# Setting the volume per atom of Si3N4 (P6_3/m) by adjustment of the strain along [0001] under uniaxial stress

Calculations with SevenNet, using SevenNet-0, are employed to determine the strain along [0001] under uniaxial stress at which the volume per atom of Si3N4 (P6_3/m) equals 10.628 Å³ to within 0.009 Å³. Calculations are, however, available only at -1, 0, +1 and +2 %, so the answer must be drawn from these settings alone.

At −1 %, the calculation yields 10.568 Å³. Because stretching a crystal usually gives it more volume, a value that is too low indicates which side of the range to explore. The next run, at 0 %, yields 10.632 Å³. The target of 10.628 Å³ is thereby met to within the tolerance, and the search stops here. Interpolation indicates that exactly 10.628 Å³ lies at about −0.06 %.